For Si2GeSnO8 (Cmmm), the biaxial strain in the (001) plane is sought at which the mean nearest-neighbour distance equals 1.8530 Å within 0.0010 Å. The search uses PBE as implemented in GPAW 26.7.0. It should be borne in mind that the workflow permits runs at -1.6, -0.8, 0, +0.8 and +1.6 % alone.

Starting at -1.6 % yields 1.8307 Å.

It is known that stretching a crystal usually moves its atoms apart. With the present value too low, the search therefore moves to 0 %, which returns 1.8455 Å.

A straight line through the last two runs reaches the target at about +0.81 %. The nearest available setting is +0.8 %, which gives 1.8533 Å.

This is within tolerance of the target, so the search ends here.